**Selecting from crystals of two elements by minimum direct gap**

The task is to find, among 12 crystals of two elements, one whose minimum direct gap is 4.2 eV within 0.2 eV. Calculations use WC in ABINIT 10.8.3, one crystal at a time. Before these calculations, each structure was relaxed with r2SCAN.

Already available for all candidates is the mean atomic mass:

\begin{tabular}{lrr}
\hline
candidate & structure & mean atomic mass (u) \\
\hline
SiC & R3m & 20.05 \\
Cu2O & Pn-3m & 47.70 \\
SnO2 & P6\_222 & 50.24 \\
ZnO & wurtzite & 40.69 \\
TiO2 & P6\_222 & 26.62 \\
NaBr & rock salt & 51.45 \\
TiO2 & Pbca & 26.62 \\
LiN3 & C2/m & 12.24 \\
SiC & zinc blende & 20.05 \\
SiO2 & P2\_1 & 20.03 \\
GaP & R-3m & 50.35 \\
BeO & P4\_2/mnm & 12.51 \\
\hline
\end{tabular}

Earlier results show a pattern for crystals of two elements. Those with a higher mean atomic mass mostly have a smaller minimum direct gap, which guides the next pick.

1. First: TiO2 (Pbca), with a minimum direct gap of 2.2 eV.
2. The result falls short, so the search moves to a lower mean atomic mass: LiN3 (12.24 u) yields 4.1 eV.

This is the crystal the search was for, and no further candidate is checked.